## Identifying a crystal with a given band gap among crystals of space group C2 that contain oxygen

Which of the 11 crystals of space group C2 that contain oxygen has a band gap of 3.71 eV, within 0.20 eV? To answer this, candidates were calculated one after another with PBEsol in GPAW.

The mean atomic mass, which is already known for every candidate, is listed below.

| candidate | mean atomic mass (u) |
|---|---|
| Cu5Au3O4 | 81.1 |
| CO2 | 14.7 |
| TiSnO4 | 38.4 |
| Si4GeSnO12 | 27.5 |
| SiO2 | 20.0 |
| In3Cu5O4 | 60.5 |
| MgZn5O6 | 37.3 |
| In2Au2Se3O3 | 90.8 |
| B3AsO6 | 20.3 |
| HfSi2O6 | 36.7 |
| GeO2 | 34.9 |

For crystals of space group C2 that contain oxygen, previous calculations indicate that those with a higher mean atomic mass mostly have a smaller band gap, and the next candidate was chosen on this basis. The search started with TiSnO4, yielding 2.36 eV. With the result below the target, the search moved to B3AsO6, whose mean atomic mass is lower at 20.3 u, and obtained 4.60 eV. A straight line through the last two results places the target at a mean atomic mass of about 27.5 u. Of the remaining candidates, Si4GeSnO12 (27.5 u) comes closest, and it gave 3.68 eV. This crystal thus satisfies the target of 3.71 eV and concludes the search.